A search among crystals that contain silicon for a crystal with a given minimum direct gap

Among 14 crystals that contain silicon, we seek one whose minimum direct gap equals 4.252 eV within 0.300 eV. The minimum direct gap is computed with GLLB-SC in GPAW 26.7.0, for a single candidate per run. The crystal structures had been relaxed with PBE before these calculations.

For every candidate, the mean atomic mass is known beforehand. It is given in the following table.

```
candidate          mean atomic mass (u)
SnSiO4 (Cmmm)                     35.13
Si5SnC6 (P31m)                    27.60
Sc2Si2O7 (C2/m)                   23.46
SiGeN2O (Cc)                      28.95
SiGe2 (C2/m)                      57.78
ZrSiO4 (I4_1/amd)                 30.55
Si2PbC3 (Imm2)                    49.90
HfSiO4 (I4_1/a)                   45.10
SnSiO4 (Pmn2_1)                   35.13
HfSi2GeO8 (Pmmm)                  36.27
Zn2SiO4 (I-42d)                   31.83
SiO2 (P3_221)                     20.03
Si2Ge3Sn (I-4m2)                  65.46
Si4Ge (C2/m)                      36.99
```

To guide the choice, we rely on a trend seen in earlier results for crystals that contain silicon: where the mean atomic mass is higher, the minimum direct gap is mostly smaller. The first calculation, for Si4Ge, gives 1.371 eV. That is too low, so a crystal with a lower mean atomic mass is next: Sc2Si2O7, with a mean atomic mass of 23.46 u. It gives 7.992 eV. Joining the two latest results by a straight line, we expect the target near a mean atomic mass of 31.10 u. We take ZrSiO4, whose mean atomic mass of 30.55 u is nearest, and obtain 8.289 eV. ZrSiO4 does not follow the rule of thumb: its result lies further from the target. This shows that the mean atomic mass is not all that matters. The search continues. Since we are above the target, we move to a higher mean atomic mass. HfSi2GeO8, at 36.27 u, gives 3.906 eV. The value falls short of the target. A candidate with a lower mean atomic mass is SnSiO4 (Cmmm) (35.13 u), and its result is 4.069 eV. The search is complete: this is the crystal we were after, found after five runs.